Task: among 9 crystals of space group P1 that contain phosphorus, identify one whose estimated Vickers hardness is 5.4 GPa to within 0.3 GPa. The estimated Vickers hardness is obtained with PET-MAD-S 1.6 calculations in UPET, one crystal at a time.

We begin with the volume per atom of each candidate, known from earlier calculations.

```
candidate      volume per atom (Å³)
Al4B2P5N                      15.46
Ga4B2Sb5P                     23.15
AlGaIn6P8                     24.32
Al3Ga5P4N4                    15.13
Al2In4SbAs3P2                 26.49
In10Sb3As6P                   29.93
Ga4In4As3P5                   23.84
Ga2In2SbAsP2                  25.62
Ga2In4Sb3AsP2                 28.39
```

Among crystals of space group P1 that contain phosphorus, a larger volume per atom has mostly gone with a lower estimated Vickers hardness in earlier results, and we use this to choose. First, Ga4B2Sb5P: 7.0 GPa. The result is too high, so a crystal with a larger volume per atom comes next: Ga2In2SbAsP2, with a volume per atom of 25.62 Å³. It gives 4.9 GPa. A linear estimate from the last two results gives a volume per atom of roughly 25.03 Å³. The closest remaining candidate is AlGaIn6P8, at 24.32 Å³, which gives 5.2 GPa. We have found the crystal matching 5.4 GPa, after three runs.